Goal: a mean nearest-neighbour distance of 1.8026 Å for SiGe (Imm2), within 0.0200 Å, by choice of share of Ge replaced by C. The runs are done with PET-OMat-S in UPET 0.3.1. The choice of settings is limited to 0, 16.7, 66.7, 83.3 and 100 %.

At 16.7 %, the first calculation yields 2.2246 Å.

Since the value is too high and the direction is unknown, we try 66.7 %. This gives 1.9581 Å.

A straight line through the last two points hits the target at about 96 %. At 100 %, the closest available, we obtain 1.8156 Å.

This meets the target of 1.8026 Å within the tolerance, and the search stops.